We look for the thickness of a film with (0001) faces that gives Ga2O3 (R-3c) a minimum direct gap of 2.815 eV, to within 0.004 eV, using rev-vdW-DF2 in VASP. We take structures that were relaxed beforehand with PBEsol, not with the method of these calculations. The only settings we can calculate are 6.7, 9, 11.2 and 13.5 Å.

We start at 6.7 Å and get 3.147 eV. At the extreme setting tried first, the value is too high, so only one direction is open. The next run takes 11.2 Å and returns 2.825 eV. Still short of the target after a step in the right direction. A run further on, at 13.5 Å, gives 2.816 eV. This meets the target of 2.815 eV, so no further runs are needed.

Here are the runs from this entry, in the order they ran.

| thickness (Å) | minimum direct gap (eV) |
|---|---|
| 6.7 | 3.147 |
| 11.2 | 2.825 |
| 13.5 | 2.816 |